The aim was to find the biaxial strain in the (010) plane at which the density of TiW (Cmmm) reached 11.313 g/cm³, within 0.020 g/cm³. Calculations with EAM in LAMMPS were used. Runs were possible only at 0, +1, +2 and +3 %.

A first calculation at 0 % returned 11.457 g/cm³. The value so far was too high. Since stretching a crystal usually lowers its density, the next run used +1 %, which gave 11.310 g/cm³. This was within the tolerance, and the search for 11.313 g/cm³ ended after two runs.